## Selecting from crystals that contain germanium by target minimum direct gap

One candidate at a time, the minimum direct gap of 12 crystals that contain germanium is calculated with HSE06 in VASP until one comes to 1.265 eV within 0.030 eV. Structures come from an earlier relaxation with rVV10. The table gives the known mean atomic mass for every candidate.

\begin{tabular}{lr}
\hline
candidate & mean atomic mass (u) \\
\hline
Sc2GeSb2Te7 (P3m1) & 108 \\
Sc2Ge2Se5 (P-3m1) & 70 \\
Sc2Ge2Te5 (P-3m1) & 97 \\
Ge4Sn4Te9S3 (P1) & 100 \\
Y2Ge2Te5 (P-3m1) & 107 \\
GeSnBi4Te8 (C2/m) & 146 \\
YGaGe2Se5 (P3m1) & 78 \\
GeSb2Te2S2 (R3m) & 91 \\
Ge3Sn5O8 (Cm) & 59 \\
InGeBiTe4 (R3m) & 130 \\
GeSb2Te2Se2 (R3m) & 104 \\
Ge2Sb2Te5 (P-3m1) & 114 \\
\hline
\end{tabular}

In crystals that contain germanium, as earlier results show, a smaller minimum direct gap mostly accompanies a higher mean atomic mass. The search uses this as a guide.

1. The search starts with YGaGe2Se5, which gives 0.930 eV.
2. The last result is too low, so a crystal with a lower mean atomic mass comes next: Ge3Sn5O8, at 59 u. It gives 2.244 eV.
3. A linear estimate from the last two results places the target near a mean atomic mass of 73 u. The closest remaining candidate is Sc2Ge2Se5, at 70 u, which gives 1.270 eV.

That matches the target of 1.265 eV within the tolerance, so this is the crystal looked for, found after three runs.